### Search for a given maximum zone-centre phonon frequency without LO shift among crystals of space group I4mm

The question addressed here is which of 13 crystals of space group I4mm has a maximum zone-centre phonon frequency without LO shift of 701.5 cm⁻¹, within 20.0 cm⁻¹. The maximum zone-centre phonon frequency without LO shift is calculated for one candidate at a time with PET-OMat-S in UPET 0.3.1. For each candidate the bulk modulus is known from prior calculations, as set out below.

\begin{tabular}{lr}
\hline
candidate & bulk modulus (GPa) \\
\hline
Ni4Pd3SiGe4 & 143 \\
CoNiPtSi6 & 147 \\
TiTaVC3 & 276 \\
LaRhSn3 & 74 \\
Zr2NbCN2 & 245 \\
Mn2Co3Ni2 & 96 \\
Al2NiAgRu & 142 \\
LuCo2GeSn & 107 \\
Ti2TaC2N & 270 \\
Al3NiRu & 158 \\
FeNi3Pt & 197 \\
YCdPt & 84 \\
YVAl6 & 88 \\
\hline
\end{tabular}

In crystals of space group I4mm, a higher bulk modulus has usually been associated with a higher maximum zone-centre phonon frequency without LO shift. This observation, limited to crystals of space group I4mm, guides the order in which candidates are examined. Starting with Mn2Co3Ni2, the calculated maximum zone-centre phonon frequency without LO shift amounts to 268.8 cm⁻¹. As the result is too low, TiTaVC3 is chosen next, its bulk modulus of 276 GPa being higher. It produces 700.7 cm⁻¹. This crystal thus satisfies the condition of the search, which ends here.